I want to know at which strain along [1-100] under uniaxial stress the volume per atom of ZrTaCN (P3m1) comes to 11.89 Å³, within 0.02 Å³. To find out, I run PET-OMat-S calculations in UPET. The settings at which I am able to carry out runs are -2.4, -1.2, 0, +1.2 and +2.4 %.

At 0 % the calculation gives 12.05 Å³. My result is too high at this point. Since stretching a crystal usually gives it more volume, the next setting should be -2.4 %. It gives 11.89 Å³. This is within the tolerance, so the search ends here.